**Screening crystals that contain cobalt by mean nearest-neighbour distance**

This page tracks a search among 10 crystals that contain cobalt. The goal is a mean nearest-neighbour distance of 2.6428 Å, give or take 0.0090 Å. Candidates are calculated one by one with MS2 in VASP. Known values of mean atomic mass for the candidates:

```
candidate,structure,mean atomic mass (u)
Al2CoIr,I4/mmm,76
CoSi,P2_13,44
HfCoSi,half-Heusler,89
ZrCo2Si2,I4/mmm,53
CoCuMo6,Pm-3,87
Co2AgIr,P4/mmm,104
CoNi3Si8,Cmmm,38
CoNiSi,half-Heusler,49
LaCoO3,R-3c,49
CoNi3Si8,C2/m,38
```

We pick candidates using earlier results for crystals that contain cobalt. In that group, mean atomic masses and mean nearest-neighbour distances mostly rise together. Candidate 1 is CoSi. It gives 2.2952 Å. Below target. The next choice is HfCoSi, with a higher mean atomic mass of 89 u. Its result is 2.4841 Å. The result is below the target. The next candidate should have a higher mean atomic mass. We take Co2AgIr, whose mean atomic mass is 104 u, and get 2.6482 Å. We have our crystal. Co2AgIr yields 2.6482 Å, within range of 2.6428 Å, after three runs.